Adjusting the volume per atom of Ni7Si4 (P-6m2) by varying the biaxial strain in the (0001) plane

Target: a volume per atom of 11.70 Å³ for Ni7Si4 (P-6m2), within 0.03 Å³, reached by adjusting the biaxial strain in the (0001) plane. Method: PET-OMat-S, in UPET 0.3.1. We can perform runs at -1.5, 0, +1.5 and +3 %, but at no other settings.

Run 1 is made at 0 %. It gives 11.49 Å³. Because stretching a crystal usually gives it more volume, a result that is too low tells us which side to search next. The protocol takes +3 % and obtains 11.96 Å³.

The last two runs, joined by a straight line, point to roughly +1.3 %. The closest setting that can be used is +1.5 %, and it yields 11.71 Å³. This value satisfies the tolerance, so the protocol stops at this point.